# Searching crystals that contain aluminium for a target band gap

Search among 8 crystals that contain aluminium for a band gap of 4.406 eV within 0.200 eV, calculating one candidate at a time with HSE06@PBE in GPAW 26.7.0. All structures had been relaxed with r2SCAN before these calculations. Known mean atomic mass of the candidates:

| candidate | structure | mean atomic mass (u) |
|---|---|---|
| Al3Sb2As | Cc | 66.56 |
| AlInO3 | R-3 | 37.96 |
| Al3Ga2InAs6 | Pm | 65.40 |
| KAlMo2O8 | P-3m1 | 32.16 |
| TaNbAl2O8 | Pnc2 | 37.98 |
| AlGa2P3 | Cc | 43.23 |
| Al2GaBSb4 | Cm | 77.69 |
| YAl3O6 | R3 | 26.58 |

Among crystals that contain aluminium, a higher mean atomic mass has mostly gone with a smaller band gap in earlier results. The choice follows this.

AlGa2P3 first: 2.291 eV. The result is too low, so YAl3O6 follows, its mean atomic mass lower at 26.58 u. Result 6.935 eV. By a straight line through the last two points, the target lies near 35.65 u in mean atomic mass. AlInO3 (37.96 u) is nearest and gives 4.270 eV. This is the crystal sought, found after three runs.